## Tuning the density of NaBr (rock salt) by pressure

We searched for the pressure that brought the density of NaBr (rock salt) to 3.750 g/cm³, to within 0.030 g/cm³, using PET-OMAD-S calculations in UPET. Only a fixed set of settings was available for the simulations: 0, 2, 4 and 6 GPa.

At 0 GPa, the starting point, the result was 3.272 g/cm³. The value so far was too low. Since pressure raises the density, the next run used 4 GPa, which gave 3.749 g/cm³. This result fell within the tolerance, so no further runs were needed. In all, the search took two runs.